**Films with (110) faces screened for a given ionisation energy**

Among 13 films with (110) faces, one with an ionisation energy of 6.20 eV ± 0.10 eV is to be found. r2SCAN+rVV10 calculations in VASP 6.6.1 are made for one candidate at a time. All structures had been relaxed beforehand, with r2SCAN. For reference, band gap is listed below for all candidates, taken from calculations made earlier.

| candidate | crystal structure | film | band gap (eV) |
|---|---|---|---|
| Mg2SeS(110) | P4/mmm | 8.0 Å | 2.9 |
| LaVO4(110) | I4_1/amd | 10.5 Å | 3.2 |
| BiVO4(110) | I4_1/amd | 5.2 Å | 3.6 |
| Rb2ICl(110) | P4/mmm | 14.6 Å | 4.1 |
| CdSe(110) | zinc blende | 4.3 Å | 2.2 |
| PbSe(110) | rock salt | 13.2 Å | 1.2 |
| MgSiAs2(110) | I-42d | 6.3 Å | 0.6 |
| GaInS3(110) | C2/m | 11.0 Å | 0.5 |
| ZrSiO4(110) | I4_1/amd | 9.4 Å | 4.7 |
| AlN(110) | zinc blende | 6.2 Å | 3.0 |
| ZnS(110) | zinc blende | 5.7 Å | 2.8 |
| GeO2(110) | rutile | 15.6 Å | 2.1 |
| SiGe(110) | zinc blende | 7.9 Å, H-capped | 1.5 |

Among films with (110) faces, a larger band gap has mostly been found together with a higher ionisation energy in earlier results. The choice of the next candidate was guided by this.

The first candidate is LaVO4(110), for which 7.42 eV is obtained. The result is above the target. CdSe(110), whose band gap is smaller (2.2 eV), is calculated next, and 5.99 eV is obtained. The value lies below the target, and a candidate with a larger band gap is taken: ZnS(110) (2.8 eV), which gives 6.24 eV. With this, the sought crystal is found, and no further candidates were calculated.